Selecting from crystals of space group P3m1 that contain carbon for a required shear modulus

The question here is which of 10 crystals of space group P3m1 that contain carbon has a shear modulus of 47.2 GPa, within 4.0 GPa. We calculate the shear modulus for one candidate at a time, using PET-OMAD-S in UPET 0.3.1.

For each candidate, the formation energy from earlier calculations is listed here.

<table>
<tr><th>candidate</th><th>formation energy (eV/atom)</th></tr>
<tr><td>Zr2HfC2N</td><td>-1.3534</td></tr>
<tr><td>HfWCN</td><td>-0.7333</td></tr>
<tr><td>Ti8VAlC3N3</td><td>-1.1618</td></tr>
<tr><td>TiMoC</td><td>-0.5551</td></tr>
<tr><td>Ti8V2C3N3</td><td>-1.0645</td></tr>
<tr><td>SiGePbC</td><td>0.6740</td></tr>
<tr><td>HfMoC</td><td>-0.4886</td></tr>
<tr><td>Hf5TaCN5</td><td>-1.6728</td></tr>
<tr><td>Si3Ge2SnC2</td><td>0.3378</td></tr>
<tr><td>Si5Ge4Sn3C4</td><td>0.4578</td></tr>
</table>

In crystals of space group P3m1 that contain carbon, as earlier results show, the shear modulus mostly decreases as the formation energy becomes higher. This served as our guide in the search.

The search begins with HfWCN. Its shear modulus is 172.6 GPa. Too high, so we move to a higher formation energy. The candidate SiGePbC has 0.6740 eV/atom and gives 44.8 GPa. This crystal therefore meets the requirement, which completes the search after two runs.